## Finding a specified formation energy among crystals of space group Cmmm

Aim of this experiment: find, among 9 crystals of space group Cmmm, one with a formation energy of −1.57 eV/atom (tolerance 0.06 eV/atom). Method: PBEsol in VASP, one candidate after the other. The following table gives, for each candidate, the mean nearest-neighbour distance as found in earlier calculations.

\begin{tabular}{lr}
\hline
candidate & mean nearest-neighbour distance (Å) \\
\hline
SrCd2O3 & 2.235 \\
Sc4GaInBi2N8 & 2.242 \\
Mn3AuPd2 & 2.692 \\
Ti6Co2NiW3 & 2.607 \\
Ti2Mo2CN & 2.061 \\
Mn7Co & 2.406 \\
HfTi2CrN4 & 2.098 \\
TaNbW4 & 2.725 \\
Fe2CoRh & 2.467 \\
\hline
\end{tabular}

Among crystals of space group Cmmm, a larger mean nearest-neighbour distance mostly goes with a higher formation energy, as earlier results show. We use this to choose which candidate to calculate.

For SrCd2O3, the first candidate, the formation energy is −1.46 eV/atom. The result is above the target. We therefore choose a candidate with a smaller mean nearest-neighbour distance, namely HfTi2CrN4 (2.098 Å), and obtain −1.58 eV/atom. This crystal is therefore the one we were looking for, and the search ends after two runs.